I looked for a crystal with a minimum optical phonon frequency of 117.9 cm⁻¹, within 3.0 cm⁻¹, among 12 crystals that contain arsenic, working through them one at a time with rev-vdW-DF2 in CP2K 2026.2. The table below lists the volume per atom of each candidate, taken from earlier calculations.

| candidate | structure | volume per atom (Å³) |
|---|---|---|
| RuSbAs | Pmn2_1 | 19.81 |
| MoAs | I4_1md | 16.61 |
| SrFe2As2 | I4/mmm | 18.17 |
| AlGaSbAs | R3m | 27.03 |
| SrCaAsI | Pmm2 | 44.46 |
| AlIn2As3 | I-4m2 | 27.37 |
| Al2AsP | P-4m2 | 22.08 |
| In2AsP | P-4m2 | 27.93 |
| SrCaAsCl | Pmmm | 28.68 |
| GePbAs2 | R3m | 31.78 |
| B3As2P | Imm2 | 13.20 |
| Al3SbAsP | Imm2 | 24.61 |

The choice was guided by earlier results for crystals that contain arsenic, where those with a larger volume per atom mostly have a lower minimum optical phonon frequency. I started with In2AsP, whose minimum optical phonon frequency came out at 54.2 cm⁻¹. Being too low, the result pointed to a crystal with a smaller volume per atom. That was MoAs, at 16.61 Å³, with a result of 119.8 cm⁻¹. That matches 117.9 cm⁻¹, so this crystal is the one the search was after.